Finding the share of Sr replaced by Ba that gives Sr6SnPbO2 (P4/mmm) a target lattice parameter a

We look for the share of Sr replaced by Ba that brings the lattice parameter a of Sr6SnPbO2 (P4/mmm) to 5.05 Å, allowing a deviation of 0.02 Å. Each run uses LDA in GPAW. Only the settings 0, 33.3, 50, 83.3 and 100 % are available for the runs, so the answer has to be one of these.

A first run is made at 50 %, and it gives 5.22 Å.

The first result exceeds the target. A second point is needed to see the direction, so we calculate at 33.3 % and get 5.21 Å.

We are moving the right way but have not arrived yet, so we continue to 0 %. The result is 5.04 Å.

That result is close enough to 5.05 Å, and the search stops after three runs.

An interpolation between the runs places exactly 5.05 Å at about 2.0 %.